Using UPET 0.3.1 with PET-OMAD-S+D3(BJ), we search for the strain along [010] under uniaxial stress giving Ge2SiN4 (Pm) a mean nearest-neighbour distance of 1.7705 Å, within 0.0006 Å. The available settings are -2, -1, 0, +1 and +2 %, and runs are limited to these.

Starting at 0 %, the calculation yields 1.7776 Å.

Next comes -2 %, chosen because stretching a crystal usually moves its atoms apart and the value so far is too high. This run gives 1.7709 Å.

That is close enough to the target of 1.7705 Å, and the search stops here.